This entry identifies which of 14 crystals that contain lithium has a bulk modulus of 68 GPa, within 4 GPa. It calculates the bulk modulus for one candidate at a time with MACE-MPA-0 in MACE. Earlier calculations give the formation energy of each candidate, as the following table lists.

| candidate | structure | formation energy (eV/atom) |
|---|---|---|
| LiInSi2O6 | Pmm2 | -2.3257 |
| Ca2LiGaO4 | P4/mmm | -2.2573 |
| LiAlSn2O6 | R3 | -2.1426 |
| Li2Mg2Pb2O5 | P-3m1 | -1.8148 |
| Li2CdSiTe4 | I-4 | -0.5490 |
| KLi2AuO2 | P1 | -1.2924 |
| BaLi5 | P6/mmm | 0.0203 |
| Li5ZrAs2N | P4/mmm | -0.7591 |
| Li4ZnAg2Sn | R3m | -0.2955 |
| LiCuH2 | P4/mmm | -0.1653 |
| Ca3Li3SbAsP | P-6 | -0.9819 |
| LiBiO3 | R3c | -1.3560 |
| Li3Al2GaO6 | Cm | -2.4030 |
| Li4Ge3SnN4O4 | P1 | -1.1924 |

For crystals that contain lithium, earlier results link a higher formation energy to a lower bulk modulus in most cases. The choice of the next candidate follows this trend. The first result, for LiBiO3, is 80 GPa. Too high. A candidate with a higher formation energy follows, namely Li4Ge3SnN4O4 at -1.1924 eV/atom, and yields 76 GPa. A straight line through the last two results reaches the target at a formation energy near -0.8652 eV/atom. Nearest among those left is Li5ZrAs2N (-0.7591 eV/atom), with a result of 64 GPa. The search ends here, after three runs, with this crystal as the answer.